Finding the biaxial strain in the (0001) plane at which Re (hcp) reaches a target strain normal to the plane

For Re (hcp), which biaxial strain in the (0001) plane brings the strain normal to the plane to -0.780 %? We accept a result within 0.200 %. Calculations are done with r2SCAN, using the unnamed plane-wave code. The available settings are -2.4, -1.2, +1.2 and +2.4 %. No other values can be run.

We start at -1.2 %. The result is 0.709 %.

The value so far is too high. Since a crystal that is stretched in a plane usually gets thinner across it, the next setting is +2.4 %. It gives -1.723 %.

Draw a straight line through the last two points. It hits the target near +1.0 %. The next run is at +1.2 % and gives -0.872 %.

The result lies within the tolerance, so the search is over.